Which of 11 films with (110) faces has a work function of 4.636 eV, within 0.030 eV? We calculate the work function one candidate at a time with PBEsol in VASP.

Here is the mean nearest-neighbour distance of each candidate, as found in earlier calculations.

```
candidate	crystal structure	film	mean nearest-neighbour distance (Å)
Mn2ZnAl(110)	P4/mmm	7.7 Å	2.5538
TiCo2Sn(110)	Heusler	8.5 Å	2.4460
NiSi2(110)	fluorite	11.5 Å	2.2975
NiS2(110)	Pa-3	5.9 Å	2.1100
Al2Pd3Sn10(110)	–	8 Å, Al at the surface	2.6709
GaInPt(110)	half-Heusler	6.5 Å	2.6158
LiMgPtSn(110)	F-43m	9.1 Å	2.6996
CrCo(110)	–	9 Å, Cr at the surface	2.3787
FeNi2(110)	Pmmm	4.0 Å	2.3841
NiSi(110)	Pmmn	11.0 Å	2.3083
NbAlRu2(110)	Heusler	4.3 Å	2.5148
```

For films with (110) faces, earlier results suggest a simple guide: a larger mean nearest-neighbour distance usually comes with a smaller work function.

The search begins with FeNi2(110), which gives 5.026 eV. With the result above the target, the next choice is Mn2ZnAl(110), which has a larger mean nearest-neighbour distance of 2.5538 Å. Its result is 4.423 eV. A linear estimate from the last two results points to a mean nearest-neighbour distance near 2.4939 Å. Among those left, NbAlRu2(110) is closest with 2.5148 Å, and its result is 4.631 eV. This crystal is the one we were looking for, and the search stops here.